**Finding the biaxial strain in the (100) plane that gives CsNbWO6 (Imma) a chosen density**

In this part I wanted to find out at which biaxial strain in the (100) plane the density of CsNbWO6 (Imma) reaches 5.56 g/cm³, within 0.02 g/cm³. To answer this I ran calculations with PET-OMat-S in UPET. Runs were possible only at 0, +1.5, +3 and +4.5 %, so I had to choose from these values.

My first run, at 0 %, gave 5.69 g/cm³. The value so far was too high. Since stretching a crystal usually lowers its density, I moved to +3 %, which gave 5.43 g/cm³. A linear estimate from the last two runs put the target at about +1.5 %. I could not use that value exactly, so I ran +1.5 % instead and obtained 5.56 g/cm³. That is close enough to the target of 5.56 g/cm³, and the search ended after three runs.